Calculations with PBE, performed in VASP, are used to find the strain along [11-20] under uniaxial stress that brings the volume per atom of HgS (wurtzite) to 26.72 Å³ within 0.02 Å³. The settings accessible to the calculations are restricted to -3.6, -2.4, -1.2 and 0 %.

Starting at 0 %, the calculation yields 27.05 Å³. The last value was found to be too high. This points to the side of -1.2 %, because stretching a crystal usually gives it more volume, and a value of 26.96 Å³ was obtained with that setting. The last two runs define a straight line that meets the target near -4.4 %. The closest setting that can be used is -3.6 %, which gives 26.73 Å³. The target value, 26.72 Å³, is thus reached within the tolerance, and the search was stopped.